The aim is to find the number of layers at which MoSe2 (P6_3/mmc) has a minimum direct gap of 1.475 eV, to within 0.005 eV. Each run uses vdW-DF-C09 in SIESTA 5.4.2. No setting other than 1, 2, 3 and 5 layers is available for a run.

Run one is made at 5 layers and gives 1.458 eV. A value too low at the extreme setting leaves settings on one side only. Of these, 2 layers comes next. Its result is 1.503 eV.

The target is bracketed by the runs at 2 layers and 5 layers. The run at 3 layers, which lies between them, gives 1.473 eV. With the target at 1.475 eV, the result falls within the tolerance. The search therefore stops.

All runs are collected in the following table, in chronological order.

```
layers,minimum direct gap (eV)
5,1.458
2,1.503
3,1.473
```